Among 11 crystals of 5 elements, one is sought whose effective electron mass equals 0.083 mₑ within 0.010 mₑ. Each candidate is calculated in turn with r2SCAN in the unnamed plane-wave code.

The table below lists the band gap of each candidate, taken from earlier calculations.

\begin{tabular}{lrr}
\hline
candidate & structure & band gap (eV) \\
\hline
Al3In3SbAs3P2 & P31m & 1.2 \\
Al2GaCd3Sb3Te3 & Cm & 1.0 \\
MgZnSiGeO6 & R3 & 4.5 \\
SrCaTiPbO6 & I-4 & 2.3 \\
BaSrZrSnO6 & Pmmm & 4.2 \\
ZnAu2SiSe2S2 & C2 & 1.0 \\
Li2ZnSiSe2S2 & C2 & 2.7 \\
AlIn5SbAs3P2 & P1 & 0.6 \\
Mg3ZnSiSnO8 & R3m & 3.0 \\
Ba4ZnCd3Se4O4 & Pm & 1.0 \\
Ac4AsPH4Br2 & C2/m & 1.9 \\
\hline
\end{tabular}

For crystals of 5 elements, earlier results show a general trend: where the band gap is larger, the effective electron mass is mostly larger. This trend guides the choice.

The calculation for Mg3ZnSiSnO8, the first candidate, gives 0.331 mₑ. Since the result is above the target, a crystal with a smaller band gap is chosen next. This is AlIn5SbAs3P2, whose band gap is 0.6 eV, and its result is 0.059 mₑ. This is too low, so the next candidate should have a larger band gap: Al2GaCd3Sb3Te3, with 1.0 eV. It gives 0.079 mₑ. This is close enough to the target of 0.083 mₑ, and the search among the crystals ends here.